# YS (rock salt): pressure required for a target mean nearest-neighbour distance

The question is at which pressure the mean nearest-neighbour distance of YS (rock salt) reaches 2.725 Å, within 0.001 Å. Calculations with PBEsol in VASP answer it. Calculations are available only at 0, 0.5, 1 and 2 GPa.

The search starts at 0 GPa, which gives 2.729 Å. Since pressure usually brings the atoms closer together and the present value is too high, 0.5 GPa is the natural next setting. It yields 2.725 Å. The search thus ends after two runs, the target of 2.725 Å being met within the tolerance.